Target: a transverse strain of −0.58 % for CdSe (wurtzite), tolerance 0.06 %. Variable: strain along [1-100] under uniaxial stress. Calculations: Stillinger-Weber in LAMMPS. The set of permitted settings is -2.4, -1.2, +1.2 and +2.4 %. Runs outside this set are not possible.

The search starts at −1.2 %, which gives 0.29 %.

Value so far: too high. Known behaviour: a crystal that is stretched in one direction usually shrinks across it. Next setting: +1.2 %, result −0.29 %.

A straight line through the last two runs reaches the target at about +2.4 %. The nearest available setting is +2.4 %, which gives −0.58 %.

The target of −0.58 % is met within tolerance, and the search stops here.